TiRu6Mo (P-6m2): adjusting biaxial strain in the (11-20) plane to reach a set density

Goal: a density of 11.181 g/cm³ (within 0.020 g/cm³) for TiRu6Mo (P-6m2), reached by changing the biaxial strain in the (11-20) plane. Calculations were done with PET-MAD-S 1.6 in UPET 0.3.1. Runs were only possible at -1.6, -0.8, 0, +0.8 and +1.6 %.

A first run was made at 0 % and gave 11.119 g/cm³. Because stretching a crystal usually lowers its density and the last result was too low, the next setting followed directly: −0.8 %. Its run gave 11.191 g/cm³. With that, the target was met and the search was closed. Between the runs, interpolation placed exactly 11.181 g/cm³ at about −0.689 %.